**Searching crystals that contain tin for a wanted minimum optical phonon frequency**

The task: among 8 crystals that contain tin, find one whose minimum optical phonon frequency is 73 cm⁻¹, within 2 cm⁻¹. We run PBE+D3 in CP2K for one crystal at a time. Here is the bulk modulus of each candidate, as found in earlier calculations.

```
candidate         bulk modulus (GPa)
SiSnC2 (P6_3mc)                  158
GaGeSn2 (Cm)                      54
ZnSnBr6 (R3)                      18
SiGeSn2 (P-4m2)                   50
SnPbBr6 (R3)                      13
SnPbCl6 (R3)                      13
Sn2TeSeS2 (P3m1)                  29
CdSnN2 (P-4m2)                   111
```

We can lean on earlier results for crystals that contain tin. In those, crystals with a higher bulk modulus mostly had a higher minimum optical phonon frequency. The choice follows this trend. The first candidate is Sn2TeSeS2. Its minimum optical phonon frequency comes out as 23 cm⁻¹. This is too low, so we go to a crystal with a higher bulk modulus. That is CdSnN2, with 111 GPa. Its result is 95 cm⁻¹. Too high. The next candidate should have a lower bulk modulus. We choose GaGeSn2, whose bulk modulus is 54 GPa, and get 53 cm⁻¹. After three runs, the search stops here without a match. The results so far, read together with the rule that guided the search, put the wanted bulk modulus between 54 GPa and 111 GPa. None of the untried candidates falls in that range. The closest result was for GaGeSn2, at 53 cm⁻¹.